Selecting one of the sheets that contain sulfur by its interlayer binding energy

A crystal with an interlayer binding energy of 0.419 J/m², within 0.009 J/m², is sought among 8 sheets that contain sulfur. One candidate at a time is calculated with rev-vdW-DF2 in Quantum ESPRESSO. The table below gives the layer spacing of each candidate. All values come from earlier calculations.

| candidate | form | layer spacing (Å) |
|---|---|---|
| SnTeS | parallel, Te over Sn | 6.370 |
| TaS2 | parallel, S over a deeper S | 5.896 |
| MoSeS | parallel, S over Mo | 6.321 |
| In2SeS | parallel, S over In | 8.273 |
| WS2 | parallel, S over W | 6.220 |
| HfSeS | turned 180°, Se over S | 6.589 |
| NiSO | turned 180°, O over O | 4.502 |
| SnSeS | turned 180°, Se over S | 6.855 |

We rely on a trend found in earlier results for sheets that contain sulfur. A larger layer spacing there mostly comes with a lower interlayer binding energy. This trend informs which candidate to try.

Candidate 1 is SnSeS. Its interlayer binding energy is 0.157 J/m². The value lies below the target. The next choice is NiSO, with a smaller layer spacing of 4.502 Å. It gives 0.604 J/m². A linear estimate gives a layer spacing of about 5.476 Å. Among the remaining candidates, TaS2 comes closest at 5.896 Å. It gives 0.423 J/m². The result agrees with the target of 0.419 J/m² within the tolerance. This crystal is the one looked for.